Calculations with r2SCAN-L in VASP are performed on one candidate at a time to find which of 9 crystals that contain calcium has a minimum direct gap of 7.7 eV, within 0.2 eV.

As a starting point, the formation energy of each candidate, as determined in earlier calculations, is shown below.

| candidate | structure | formation energy (eV/atom) |
|---|---|---|
| CaHfF6 | Fm-3m | -4.011 |
| CaSiF6 | Fm-3m | -3.548 |
| Ca2MgS3 | Cc | -1.897 |
| Ca2MgSe3 | Cc | -1.724 |
| CaZrF6 | Fm-3m | -3.946 |
| CaTiF6 | Fm-3m | -3.756 |
| CaZnO2 | P-4m2 | -2.219 |
| Ca2MgTe3 | Cc | -1.368 |
| CaSnF6 | Fm-3m | -3.161 |

Among crystals that contain calcium, a higher formation energy has been found in earlier results to go mostly with a smaller minimum direct gap, and the selection was guided accordingly.

The search is begun with CaZnO2, giving 2.0 eV.

This result is too low, so a crystal with a lower formation energy is taken next: CaHfF6, with a formation energy of -4.011 eV/atom. It gives 7.7 eV.

At 7.7 eV, CaHfF6 lies within the tolerance, and two runs were required to find it.